Search among crystals that contain hafnium for a given volume per atom

A volume per atom of 13.85 Å³, with a tolerance of 0.40 Å³, is to be found among 10 crystals that contain hafnium. Each candidate is calculated separately with PBEsol in VASP. For each candidate, the mean atomic mass is already available:

| candidate | structure | mean atomic mass (u) |
|---|---|---|
| HfZn | CsCl type | 121.9 |
| HfGeTe | P4/nmm | 126.2 |
| Zr3Hf2N5 | R-3m | 70.1 |
| Hf4Ni7Ge6 | Im-3m | 91.8 |
| Na2HfZnO4 | C2/m | 44.2 |
| HfV2MoO8 | P2 | 42.0 |
| ZrHfN2 | P-3m1 | 74.4 |
| ScHfVW2Mo | Cm | 123.0 |
| HfNb2CN2 | Imm2 | 67.4 |
| BaHfZn2 | P4/mmm | 111.6 |

Among crystals that contain hafnium, mean atomic mass and volume per atom mostly rise together according to earlier results. This trend was used to pick the next candidate.

For BaHfZn2, taken as the first candidate, 22.57 Å³ is obtained. As the result is above the target, Na2HfZnO4 was chosen next for its lower mean atomic mass (44.2 u). This gives 11.50 Å³. A straight line through the last two results puts the target at a mean atomic mass of about 58.5 u. Of the remaining candidates, HfNb2CN2 comes nearest (67.4 u), and it gives 11.01 Å³. Contrary to the rule of thumb, HfNb2CN2 moved the result away from the target. Mean atomic mass alone does not decide the outcome, and the search goes on. As the result is below the target, Hf4Ni7Ge6 was chosen next for its higher mean atomic mass (91.8 u). This gives 14.00 Å³. The search therefore stops here, since this is the crystal that was sought.